Using PET-OMAD-S in UPET 0.3.1, we look for the biaxial strain in the (001) plane at which Li2O (antifluorite) reaches a volume per atom of 8.30 Å³, allowing a deviation of 0.03 Å³. We cannot choose the setting freely, because runs are possible only at -2, -1, 0, +1 and +2 %.

The first run, at 0 %, gives 8.00 Å³.

Our current result is too low. We know from physics that stretching a crystal usually gives it more volume. This points to +1 % as the next setting, and the calculation gives 8.15 Å³.

A straight line through the last two runs reaches the target at about +2.0 %. The nearest setting available is +2 %, which gives 8.30 Å³.

This agrees with the target within the tolerance, which concludes the search.